Which of 13 crystals of space group P3m1 that contain tellurium has a minimum direct gap of 0.17 eV, within 0.03 eV, is determined by calculating the minimum direct gap of one candidate at a time with rev-vdW-DF2 in Quantum ESPRESSO 7.5. The table below lists the formation energy of each candidate, taken from earlier calculations.

```
candidate    formation energy (eV/atom)
Ge2SnTeSe2                        -0.27
InGe2BiTe5                        -0.17
Ga4TeSe2S                         -0.51
CdBi2Sb2Te7                       -0.20
YGe2SbTe5                         -0.47
PbBi2Sb2Te7                       -0.21
WMoTe2S2                          -0.48
ScGe2BiTe5                        -0.44
Ga2TeSe                           -0.42
Mo4Te2Se3S3                       -0.65
Ge3TeSeS                          -0.23
LaGe2SbTe5                        -0.47
W2TeS3                            -0.69
```

Among crystals of space group P3m1 that contain tellurium, a higher formation energy has in earlier results mostly gone with a smaller minimum direct gap, and the choice is made accordingly.

The search begins with ScGe2BiTe5, which gives 0.64 eV. Since the value exceeds the target, the search moves to a higher formation energy and takes CdBi2Sb2Te7 (-0.20 eV/atom). Its result is 0.16 eV. This lies within the tolerance, which identifies this crystal as the one sought.